**Setting the lattice parameter c of Sr2TiO4 (I4/mmm) by pressure**

The target is a lattice parameter c of 12.8747 Å for Sr2TiO4 (I4/mmm), within 0.0100 Å. I varied the pressure and calculated each setting with rigid-ion Morse in LAMMPS. At the moment the only settings I can compute are 0, 2, 4 and 8 GPa.

Starting at 0 GPa, I got 12.9416 Å. The current value is too high. The relevant fact here is that pressure usually shortens the lattice parameters. Following it, the next setting is 2 GPa. That run gives 12.8793 Å. That is close enough to the target of 12.8747 Å, and I stopped there.